The objective was an ionisation energy of 4.351 eV (tolerance 0.010 eV) for InCuTe2 (P-4m2), adjusted through the number of layers. Runs were done in VASP 6.6.1 with PBE+D3(BJ). Only the settings 1, 2, 3 and 5 layers were available for runs.

Run one was done at 2 layers and gave 4.424 eV. The first value was above the target. A probe at 5 layers was made next and yielded 4.295 eV. The target lay between the results at 2 layers and 5 layers, so 3 layers was run next. It gave 4.349 eV. The result met the target of 4.351 eV within the tolerance, so no further runs were made.

The runs described above are listed below in the order in which they were carried out.

```
layers  ionisation energy (eV)
2                        4.424
5                        4.295
3                        4.349
```